### Which biaxial strain in the (001) plane gives Ga2CuO4 (spinel) the wanted density

This search sought the biaxial strain in the (001) plane giving Ga2CuO4 (spinel) a density of 6.110 g/cm³, within 0.009 g/cm³. All runs used CHGNet 0.3.0 with the chgnet package. Runs were possible only at -4.5, -3, -1.5 and 0 %.

At 0 %, the first run gave 5.919 g/cm³. It is known that stretching a crystal usually lowers its density. Because the current value was too low, −1.5 % was chosen next. It gave 5.964 g/cm³.

Since the last step had not gone far enough, the search continued to −3 %, which gave 6.023 g/cm³. The last two results, joined by a straight line, pointed to about −5.2 %. The nearest setting was −4.5 %, which gave 6.105 g/cm³. The result fell inside the tolerance, so no further runs were made. The search took four runs.